# Adjusting the pressure to obtain a chosen volume per atom for AlB5N6 (R3)

The question addressed by these PBEsol calculations in VASP 6.6.1 is at which pressure the volume per atom of AlB5N6 (R3) equals 6.504 Å³, within a tolerance of 0.006 Å³. Runs can be performed at 0, 2, 4 and 6 GPa, and at no settings in between.

At 0 GPa, the first calculation gives a value of 6.581 Å³. At this point the result is too high. It is known that pressure lowers the volume per atom. This points the search toward 4 GPa, where the value is 6.504 Å³. This is within the tolerance of the target, so the search ends here.